**Which of the crystals of three elements had the wanted shear modulus**

To find which of 14 crystals of three elements reached a shear modulus of 61.02 GPa, within 2.00 GPa, candidates were calculated singly with PET-OMat-S+D3(BJ) in UPET 0.3.1.

The volume per atom of the candidates had been calculated before, and the values appear in the table below.

```
candidate         structure  volume per atom (Å³)
SrCaH4               P4/nmm                14.555
Ti3VO8                   Cm                12.003
HgSnSe2                  Cm                26.699
In3AsP2                  Cm                26.538
GaInSe3                 R3m                25.395
Si5GeN8                  Pm                10.761
Ga3AlAs4              P-43m                22.909
RbMnF3     cubic perovskite                15.720
RbKSe3                   Cm                31.251
Sr4Se3S               Pm-3m                29.317
Zn8Te7Se               Pmm2                27.477
In4Se3S                 R3m                28.483
MgSnN2                 P3m1                14.081
CdPbI4                 P3m1                38.364
```

Previous calculations on crystals of three elements had shown a tendency for the shear modulus to be lower when the volume per atom was larger. That tendency guided which candidate came next. The first candidate was Zn8Te7Se, with a shear modulus of 20.51 GPa. With the result too low, the next pick was SrCaH4, whose volume per atom was smaller at 14.555 Å³. It gave 30.79 GPa. The result fell short, so a crystal with a smaller volume per atom came next. Si5GeN8, at 10.761 Å³, gave 108.44 GPa. A linear estimate from the last two results pointed to a volume per atom of roughly 13.078 Å³. The closest candidate left was MgSnN2 (14.081 Å³), which gave 60.13 GPa. With that result, the search had found its crystal after four runs.